### Dependence of the mean nearest-neighbour distance of Ga2O3 (R-3c) on the share of Ga replaced by Al

This section determines the share of Ga replaced by Al that brings the mean nearest-neighbour distance of Ga2O3 (R-3c) to 1.868 Å, to within 0.004 Å, using r2SCAN as implemented in VASP 6.6.1. Calculations are available only at the settings 0, 25, 50, 75 and 100 %.

The search begins at 50 %, where the result is 1.880 Å.
This is too high. A single run does not show which way the setting should move, so a second run is made at 75 %. It gives 1.867 Å.
That result is within the tolerance, and the search is complete after two runs.
Between the runs, an interpolated estimate gives about 73.1 % as the setting for exactly 1.868 Å.